I looked for a formation energy of −0.58 eV/atom, within 0.07 eV/atom, among 10 crystals that contain magnesium. Each candidate was calculated in turn, using PBE in Quantum ESPRESSO.

Here are the candidates with their known mean atomic masses:

```json
[
  {"candidate": "YMg2PO6", "structure": "Cc", "mean atomic mass (u)": 26.45},
  {"candidate": "MgSnAs2", "structure": "P3m1", "mean atomic mass (u)": 73.21},
  {"candidate": "MgZn3S4", "structure": "R-3m", "mean atomic mass (u)": 43.59},
  {"candidate": "Mg3ZnO4", "structure": "Cmmm", "mean atomic mass (u)": 25.29},
  {"candidate": "Na2MgC2O6", "structure": "R-3", "mean atomic mass (u)": 17.30},
  {"candidate": "Mg5ZnS6", "structure": "Cmmm", "mean atomic mass (u)": 31.61},
  {"candidate": "CaMgPI", "structure": "R3m", "mean atomic mass (u)": 55.56},
  {"candidate": "Mg2Cd3S5", "structure": "R3m", "mean atomic mass (u)": 54.61},
  {"candidate": "MgZnIn4O8", "structure": "F-43m", "mean atomic mass (u)": 48.35},
  {"candidate": "Mg2Zn3CdO6", "structure": "P31m", "mean atomic mass (u)": 37.76}
]
```

I chose by mean atomic mass. In earlier results for crystals that contain magnesium, crystals with a higher mean atomic mass mostly have a higher formation energy.

First up was Mg5ZnS6. The result was −1.28 eV/atom. Too low. Next was CaMgPI, with a higher mean atomic mass of 55.56 u. The result was −1.17 eV/atom. The result was below the target. So I went to a higher mean atomic mass and chose MgSnAs2 (73.21 u). That gave −0.26 eV/atom. The search came up empty after three runs. For a target of −0.58 eV/atom, the results and the search rule say the mean atomic mass should lie between 55.56 u and 73.21 u. No untried candidate does. MgSnAs2 was the closest, at −0.26 eV/atom.